Which of 15 crystals that contain tin has a band gap of 1.72 eV within 0.10 eV? To answer this, candidates were calculated one after another using vdW-DF-cx as implemented in VASP. Structural relaxation had been carried out with PBE before the present calculations.

The table below lists the candidates together with their mean atomic mass, which is known in advance.

| candidate | structure | mean atomic mass (u) |
|---|---|---|
| Cu3PtSn4 | P2/m | 107.57 |
| Hf3Si2Ge2SnO16 | Pmm2 | 46.32 |
| HfSi2Ge2Sn3O16 | Pmm2 | 41.33 |
| SnC | R3m | 65.36 |
| MgZn2Sn3O6 | P3m1 | 50.60 |
| Ti2WSnS8 | C2/m | 54.56 |
| Sn5SbAs6 | Cm | 97.07 |
| YGeSn | Cmcm | 93.42 |
| Sr2NbSnO6 | P4/mmm | 48.29 |
| HfSiGeSnO8 | Imm2 | 43.83 |
| MgSnAs2 | R3m | 73.21 |
| Au4SnPbP4 | Amm2 | 123.77 |
| Ca2SnO4 | Pbam | 37.55 |
| Si5Ge6Sn | Cm | 57.91 |
| Mg2GeSnO6 | R3 | 33.59 |

The choice of the next candidate draws on earlier results for crystals that contain tin, in which a higher mean atomic mass was mostly accompanied by a smaller band gap.

We began with Mg2GeSnO6, obtaining a band gap of 3.00 eV.

Being above the target, this result points to a higher mean atomic mass. SnC, with 65.36 u, was therefore calculated next and gives 0.65 eV.

A linear estimate from the two most recent results places the target near a mean atomic mass of 50.89 u. The nearest remaining candidate is MgZn2Sn3O6, with 50.60 u, which yields 0.77 eV.

As the result falls short of the target, we turned to Ca2SnO4, whose mean atomic mass is lower (37.55 u). The calculated value is 2.71 eV.

From the last two results, a linear estimate gives a mean atomic mass of approximately 44.21 u. Among the candidates not yet calculated, HfSiGeSnO8 (43.83 u) is nearest, and its value is 1.73 eV.

The search thus ends with this crystal, whose value agrees with the target of 1.72 eV within the tolerance.